## Matching a set effective electron mass within crystals of three elements

Target: an effective electron mass of 0.52 mₑ, give or take 0.01 mₑ. Candidates: 9 crystals of three elements. Method: WC in Elk 10.4.9, one crystal per run. All structures were first relaxed with PBE. The calculations here then started from them. From earlier calculations, the minimum direct gap of each candidate is already known:

| candidate | structure | minimum direct gap (eV) |
|---|---|---|
| Sc2InN3 | P-3m1 | 2.068 |
| Sc2GaN3 | P-3m1 | 1.966 |
| KMgF3 | cubic perovskite | 7.200 |
| KCdF3 | cubic perovskite | 4.402 |
| KCaF3 | cubic perovskite | 6.357 |
| YAlO3 | cubic perovskite | 3.399 |
| Sc2AlN3 | P-3m1 | 1.806 |
| BaZrO3 | cubic perovskite | 3.331 |
| Li3SI | R3 | 3.419 |

The choice is guided by earlier results for crystals of three elements, in which a larger minimum direct gap mostly meant a larger effective electron mass.

We start with BaZrO3, which gives 0.50 mₑ. The result is below the target, so we move to a larger minimum direct gap. Li3SI has 3.419 eV and gives 0.35 mₑ. The result for Li3SI moved away from the target, against the rule of thumb. So the minimum direct gap is not all that counts. The search goes on. Since that is too low, we pick a crystal with a larger minimum direct gap, namely KMgF3 at 7.200 eV. It gives 0.51 mₑ. That matches the target of 0.52 mₑ, so this crystal is the one, found after three runs.